### Screening crystals that contain calcium for a chosen minimum direct gap

The problem is to find which of 14 crystals that contain calcium has a minimum direct gap of 3.141 eV, within 0.200 eV. The minimum direct gap is calculated with TASK in GPAW, for one candidate at a time. It should be mentioned that the crystal structures had been relaxed with PBE before these values were calculated. The known values of the mean atomic mass for the candidates are given in the following table.

```
candidate            mean atomic mass (u)
CaTe2 (Pa-3)                        98.43
CaIn2As2 (P6_3/mmc)                 83.91
CaMg2Sb2 (P-3m1)                    66.44
CaS (rock salt)                     36.07
Ca2SeS (P-6m2)                      47.80
CaHgSnSe3 (P-6)                     99.38
CaMgAsI (Pmm2)                      66.55
CaF2 (fluorite)                     26.02
CaZrTiPbO6 (F-43m)                  48.24
CaSn2PbO6 (P4/mmm)                  58.07
CaZrHfPbO6 (F-43m)                  61.30
CaWO4 (I4_1/a)                      47.99
CaZnAsI (Pmm2)                      76.82
CaS (zinc blende)                   36.07
```

For crystals that contain calcium, earlier results indicate that the minimum direct gap is mostly smaller where the mean atomic mass is higher. The choice of candidate is guided accordingly. Starting with CaS (zinc blende), we obtain 5.707 eV. This is too high, so a crystal with a higher mean atomic mass is taken next: CaZrHfPbO6, with a mean atomic mass of 61.30 u. It gives 4.510 eV. The last two results suggest, on a straight line, a mean atomic mass of about 90.16 u. We therefore calculate CaIn2As2, whose mean atomic mass of 83.91 u is the closest remaining, and obtain 0.630 eV. A straight line through the last two results puts the target at a mean atomic mass of about 69.28 u. Of the remaining candidates, CaMgAsI comes nearest (66.55 u), and it gives 3.061 eV. The result matches the target of 3.141 eV within the tolerance, so this is the crystal we were looking for.